This example shows how to search for the pressure that brings the lattice parameter c of MgSnO2 (Pm) to 10.8826 Å, within 0.0100 Å. Each run is a PET-MAD-S 1.6+D3(BJ) calculation in UPET. We are limited to a fixed set of settings here, namely 0, 2.5, 5 and 7.5 GPa, so no other values can be chosen.

Starting at 0 GPa, we obtain 10.9470 Å. At the moment the value is too high. It helps to recall that pressure usually shortens the lattice parameters. Following this, we choose 5 GPa, and the result is 10.8032 Å. A linear estimate from the last two runs points to about 2.2 GPa. The nearest setting we can use is 2.5 GPa, and it gives 10.8825 Å. The result is close enough to the target value of 10.8826 Å, so no further runs are needed.